A series of non-SCC DFTB calculations with DFTB+ was used to identify the biaxial strain in the (001) plane at which the in-plane stress of SiO2 (rutile) comes to -20.68 GPa, within 2.00 GPa. Calculations are available only at the following settings: -2, -1, +1 and +2 %.

An initial calculation at +1 % yields 8.29 GPa. It is known that more stretching needs more tensile stress. As the value so far was too high, the search moved to -1 %, where the result was -9.28 GPa. Drawing a straight line through the two most recent runs gives an estimate of about -2.3 %. The nearest setting available is -2 %, which yields -19.59 GPa. This lies within the tolerance of the target value, and the search therefore stops here.